Finding a target transverse speed of sound among crystals of two elements

I looked among 12 crystals of two elements for a transverse speed of sound of 2.728 km/s, within 0.100 km/s. The transverse speed of sound was calculated for one candidate after another, with SevenNet-l3i5 in SevenNet 0.13.0.

The table below lists the mean nearest-neighbour distance of each candidate, taken from earlier calculations.

```
candidate           mean nearest-neighbour distance (Å)
GeSn (zinc blende)                                2.658
SnTe2 (Fd-3m)                                     2.986
Sn3N4 (I-43d)                                     2.072
MgZn13 (Fm-3c)                                    2.623
CdSe (wurtzite)                                   2.688
La2O3 (P-4m2)                                     2.420
Sc3Tl (Cu3Au type)                                3.200
MgS (rock salt)                                   2.614
AlRu (CsCl type)                                  2.603
Al2O3 (R-3c)                                      1.874
CoAg (Cmmm)                                       2.575
CrH2 (fluorite)                                   1.778
```

For crystals of two elements, earlier results indicate that a larger mean nearest-neighbour distance mostly goes with a smaller value of transverse speed of sound, and I chose the candidates with this in mind.

For the first candidate, Sc3Tl, the transverse speed of sound is 1.792 km/s. Since the result is too low, the next candidate has a smaller mean nearest-neighbour distance. I chose SnTe2 (2.986 Å), which gives 1.021 km/s. The rule of thumb failed for SnTe2, whose result moved away from the target. The mean nearest-neighbour distance is not the only factor, so I went on with the search. Since the result is too low, the next candidate has a smaller mean nearest-neighbour distance. I chose CoAg (2.575 Å), which gives 1.873 km/s. A straight line through the last two results puts the target at a mean nearest-neighbour distance of about 2.163 Å. Of the remaining candidates, Sn3N4 comes closest (2.072 Å), and it gives 2.686 km/s. This crystal is the one I was looking for.